Search over pressure for a chosen minimum direct gap of CaF2 (fluorite)

For CaF2 (fluorite), the pressure giving a minimum direct gap of 7.949 eV, to within 0.040 eV, was sought through a series of calculations with PBE in FLEUR MaX-R8.1. The geometries used here came from an earlier relaxation with PBEsol. Only the settings 0, 4, 8 and 16 GPa were open to calculation.

The first run, at 0 GPa, gave 7.691 eV.

At the outermost setting, the first run had returned a value below the target. The search continued on the one remaining side with 8 GPa, which gave 8.188 eV.

A linear estimate from the last two runs gave about 4.2 GPa, and the calculation was therefore made at 4 GPa, the nearest setting, yielding 7.957 eV.

The result lay within the tolerance around the target of 7.949 eV, so no further run was made.